### Looking through crystals that contain antimony for a set value of density of states near the Fermi level

Which of these 8 crystals that contain antimony reaches a density of states near the Fermi level of 0.49 states/eV per atom, within 0.01 states/eV per atom? We find out by running PBE in CP2K 2026.2 on one candidate after another. The geometries come from an earlier relaxation with PBE+D3(BJ).

Each candidate's mean atomic mass is known in advance, and the table lists it.

| candidate | structure | mean atomic mass (u) |
|---|---|---|
| TaSbAs2I2 | P-6m2 | 117.7 |
| NbSbAs2I2 | P-6m2 | 103.1 |
| VSbAs2I2 | P-6m2 | 96.1 |
| NbSbP2Cl2 | P-6m2 | 57.9 |
| NbBi2SbI2 | P-6m2 | 147.7 |
| ScTaSb2Cl2 | P2/m | 90.1 |
| BiSbTe4 | P-6m2 | 140.2 |
| VBi2SbI2 | P-6m2 | 140.7 |

Among crystals that contain antimony, a higher mean atomic mass mostly goes with a higher density of states near the Fermi level, according to earlier results. That helps us pick the next candidate. The first candidate, BiSbTe4, comes out at 0.69 states/eV per atom. Since the result is above the target, we pick ScTaSb2Cl2, with a lower mean atomic mass of 90.1 u. Result: 0.49 states/eV per atom. So this is the crystal we wanted, and the search ends here.